The target is a volume per atom of 15.773 Å³ (within 0.006 Å³) for BaPbO3 (Imma). Calculations with r2SCAN in VASP 6.6.1 locate the required strain along [100] under uniaxial stress. Runs are available at -1.5, -1, -0.5 and 0 % and at no intermediate values.

At 0 %, the initial calculation yields 15.852 Å³. At this stage the result is too high. It is known that stretching a crystal usually gives it more volume. The search therefore moves to -1 %, which yields 15.773 Å³. Since this matches the target of 15.773 Å³ within the tolerance, no further runs are needed.